Tuning the band gap of LuZnAgP2 (P3m1) by strain along [0001] under uniaxial stress

At which strain along [0001] under uniaxial stress does the band gap of LuZnAgP2 (P3m1) come to 0.372 eV, within 0.005 eV? Calculations with PBEsol in PySCF 2.15.1 are used to answer this. No runs can be made at settings other than -1, 0, +1 and +2 %.

Starting at 0 %, the result is 0.310 eV. This is below the target, and one run does not show which direction raises it, so a second run is made at +1 %. It gives 0.355 eV.

Since the last step fell short of the target, the next setting is +2 %. The result is 0.373 eV. This meets the target within the tolerance. The search ends after three runs. Interpolated between the runs, the setting for exactly 0.372 eV is about +1.94 %.